**Crystals of space group C2/m that contain sulfur: picking a crystal by its volume per atom**

Among 10 crystals of space group C2/m that contain sulfur, you look for a volume per atom of 23.263 Å³, with a tolerance of 0.200 Å³. The calculations run one by one in SIESTA with LDA. The table below lists the mean atomic mass of every candidate, which is already known.

| candidate | mean atomic mass (u) |
|---|---|
| HfPtS4 | 83.64 |
| BiSbTe2S | 123.60 |
| PdAs2S6 | 49.85 |
| In2SeS | 85.17 |
| ZrHfS4 | 66.33 |
| SnSeS | 76.58 |
| TiTaSe2S2 | 75.15 |
| PdSb2S6 | 60.26 |
| PdBi2S6 | 79.64 |
| TiSn2S6 | 53.07 |

Past results for crystals of space group C2/m that contain sulfur guide the search. In these crystals a higher mean atomic mass mostly means a larger volume per atom.

PdAs2S6 comes first, with a volume per atom of 18.751 Å³. To raise the value, you take PdBi2S6, with a higher mean atomic mass (79.64 u), and obtain 22.687 Å³. A linear estimate from the last two results points to a mean atomic mass near 84.00 u. The closest remaining candidate is HfPtS4 (83.64 u), which yields 19.369 Å³. The result for HfPtS4 moves away from the target, against the rule of thumb, so the mean atomic mass is not all that counts. The search continues. Since the value falls short of the target, BiSbTe2S comes next, with a higher mean atomic mass of 123.60 u. It gives 29.904 Å³. To bring the value down, you take In2SeS, with a lower mean atomic mass (85.17 u), and obtain 23.369 Å³. That matches the target of 23.263 Å³, and the search ends after five runs.